# Screening crystals that contain lead for a target elastic constant C13

Sought is the one among 13 crystals that contain lead whose elastic constant C13 equals 61.5 GPa within 3.0 GPa. Each candidate is calculated in turn with MACE-MPA-0+D3(BJ) using MACE 0.3.16. Known values of volume per atom, from earlier calculations, are collected in the table below for all candidates.

```
candidate    structure  volume per atom (Å³)
MgPbO2            P4mm                  17.0
SiPbN2            P3m1                  15.9
SiPbAsP            R3m                  26.4
Pb2CO2           I-4m2                  16.8
Ca2ZrPbO6       P4/mmm                  14.6
Ba2ZrPbO6       P4/mmm                  15.6
SiPbCl6           P312                  30.6
CaTi3Pb2O9        P4mm                  12.4
CdPbO2            P4mm                  17.9
GePbAsP            R3m                  28.9
Si3Ge6SnPb2       P31m                  25.3
Ti2SnPbO6       P4/mmm                  12.2
SnPbI6              R3                  41.5
```

In earlier results for crystals that contain lead, those with a larger volume per atom were mostly the ones with a lower elastic constant C13. This is used to pick the next candidate.

For SiPbAsP, the first candidate, the result is 8.5 GPa.

Since the result is too low, the next candidate has a smaller volume per atom. Ca2ZrPbO6, with 14.6 Å³, gives 71.5 GPa.

A straight line through the last two results puts the target at a volume per atom of about 16.5 Å³. Of the candidates left, Pb2CO2 comes nearest (16.8 Å³), and it gives 60.6 GPa.

With this crystal found, the search is complete after three runs.